The aim was to find the strain along a shortest lattice vector under uniaxial stress at which the ionisation energy of Ge2SeS (single layer) reached 4.437 eV, within 0.007 eV. This was done with PBEsol calculations in GPAW 26.7.0. Only the settings 0, +1, +2 and +4 % were available for the runs.

The search began at +2 %, which gave 4.503 eV. The value was too high. Since one run alone did not show which way to go, a second run followed at 0 %, giving 4.370 eV.

A linear estimate from the last two runs put the target at about +1.0 %, so the next run was made at the nearest available setting, +1 %. It gave 4.434 eV. With 4.434 eV at +1 %, the target was met, after three runs.